The task here is to find the pressure at which Hg2AsF (R3m) has a density of 10.218 g/cm³, allowing 0.090 g/cm³ either way. The calculations use PBE in Quantum ESPRESSO 7.5. For this question, I am limited to 0, 1, 2, 3 and 4 GPa.

I start with a run at 0 GPa and obtain 7.664 g/cm³. My result is too low at this point. Since pressure raises the density, the next setting should be 2 GPa. It gives 8.352 g/cm³. I am moving the right way but have not arrived yet. The next run, at 4 GPa, gives 10.224 g/cm³. That meets the tolerance, and the search is complete. If I interpolate between the runs, the value of exactly 10.218 g/cm³ lies at about 3.99 GPa.